At what biaxial strain in the (100) plane does the volume per atom of TiSi (Cmmm) reach 15.092 Å³, within 0.020 Å³? Calculations with PBE in GPAW are used to answer this. Calculations are available only at 0, +1, +2 and +3 %.

The first run, at 0 %, gives 14.633 Å³. It is known that stretching a crystal usually gives it more volume. With the value so far too low, the search moves to +2 %, which yields 14.928 Å³. From a linear estimate through the last two points, the target lies at about +3.1 %. The run at the nearest available setting, +3 %, gives 15.082 Å³. The target value 15.092 Å³ is reached within the tolerance, which ends the search.

The table below lists all runs described above, in the order in which they were performed.

| strain (%) | volume per atom (Å³) |
|---|---|
| 0 | 14.633 |
| 2 | 14.928 |
| 3 | 15.082 |